Calculations with PBE in VASP were made, one candidate at a time, to find which of 11 crystals that contain silicon had an effective hole mass of 1.63 mₑ within 0.08 mₑ. The crystal structures had been relaxed with PBEsol beforehand.

The candidates, with their band gap from earlier calculations, were as follows.

| candidate | band gap (eV) |
|---|---|
| ZnSiN2 (P3m1) | 0.75 |
| TiNiSi (half-Heusler) | 0.77 |
| ZrHf2Si3N8 (P1) | 2.69 |
| SnSiO4 (Cmmm) | 2.15 |
| Si5SnC6 (Cm) | 0.89 |
| Si3CO8 (Cmmm) | 2.07 |
| Na2Si2O5 (I4_1/a) | 4.10 |
| Si3SnO8 (P3m1) | 3.18 |
| HfSi2GeO8 (P-1) | 2.83 |
| Si7Sn3 (Imm2) | 0.31 |
| Si7Ge (R3m) | 0.52 |

The candidates were ordered using earlier results for crystals that contain silicon: in those, a larger band gap mostly meant a larger effective hole mass.

First, Si3CO8 was calculated: 1.40 mₑ. Being too low, the result pointed to a larger band gap. SnSiO4 (2.15 eV) was calculated next and gave 1.38 mₑ. Against the rule of thumb, SnSiO4 took the result further from the target. The band gap was clearly not the only factor, and the search continued. Since the value fell short of the target, ZrHf2Si3N8, with its larger band gap of 2.69 eV, was taken next, giving 1.60 mₑ. This one fell within the tolerance and was taken as the result of the search for 1.63 mₑ.